# Matching a target electron affinity within films that contain zinc

Which of these 10 films that contain zinc has an electron affinity of 3.164 eV, within 0.040 eV? I calculate the electron affinity one candidate at a time, with PBE in Quantum ESPRESSO. All structures had been relaxed with PBEsol first.

Earlier calculations give the band gap of each candidate:

| candidate | crystal structure | film | band gap (eV) |
|---|---|---|---|
| ZnCd2Te2Se(11-20) | P3m1 | 8.8 Å | 1.446 |
| MgZnSe2(11-20) | P3m1 | 8.2 Å | 2.453 |
| CaZn2Sb2(11-20) | P-3m1 | 8.8 Å | 0.742 |
| ZnCdSeS(11-20) | P3m1 | 8.1 Å | 1.998 |
| ZnSiN2(100) | Pna2_1 | 13.1 Å | 2.121 |
| ZnGeN2(100) | Pna2_1 | 8.2 Å | 1.204 |
| Mg3Zn5Sn2O10(11-20) | – | 8 Å, Sn at the surface | 1.898 |
| MgZnCd2S4(11-20) | P3m1 | 10.0 Å | 2.147 |
| Ta2ZnO6(001) | C2 | 17.5 Å | 3.915 |
| ZnCdHgS3(11-20) | P3m1 | 8.0 Å | 1.476 |

For films that contain zinc, I know from earlier results that the electron affinity is mostly smaller when the band gap is larger. I pick candidates accordingly.

I start with ZnCdHgS3(11-20). Its electron affinity comes out at 4.394 eV.

Too high. Moving to a larger band gap, the next choice is MgZnSe2(11-20) (2.453 eV), which yields 3.568 eV.

That is above the target. Next is Ta2ZnO6(001), with a larger band gap of 3.915 eV. Result: 2.086 eV.

I made three runs in total and found nothing. Judging by those results and the search rule, the wanted band gap lies between 2.453 eV and 3.915 eV. I have no untried candidate there. The closest I got was 3.568 eV, for MgZnSe2(11-20).